The question here is which of 10 crystals that contain cadmium has a maximum zone-centre phonon frequency without LO shift of 623.10 cm⁻¹, within 20.00 cm⁻¹. We calculate the maximum zone-centre phonon frequency without LO shift for one candidate at a time with r2SCAN in the unnamed code.

Here is the mean nearest-neighbour distance of each candidate, taken from earlier calculations.

| candidate | structure | mean nearest-neighbour distance (Å) |
|---|---|---|
| MgCd3Te2Se2 | P3m1 | 2.71 |
| Cd2SnO4 | Pbam | 2.13 |
| Cd5Te2Se2S | R3m | 2.66 |
| CdTiO3 | R3c | 1.94 |
| Cd5TeSeS3 | R3m | 2.59 |
| Al4CdAs4Te | R3m | 2.50 |
| ZnCdTe2 | P3m1 | 2.71 |
| MgCdTe2 | P3m1 | 2.81 |
| CdPb3Te2Se2 | R3m | 3.07 |
| CdO2 | Pa-3 | 1.76 |

In earlier results for crystals that contain cadmium, the crystals with a lower maximum zone-centre phonon frequency without LO shift were mostly the ones with a larger mean nearest-neighbour distance, so we use the mean nearest-neighbour distance to guide the search.

First up is Al4CdAs4Te, with a maximum zone-centre phonon frequency without LO shift of 372.34 cm⁻¹. That is too low. The next candidate, Cd2SnO4, has a smaller mean nearest-neighbour distance (2.13 Å) and gives 611.53 cm⁻¹. This crystal meets the target of 623.10 cm⁻¹ within the tolerance, and the search ends.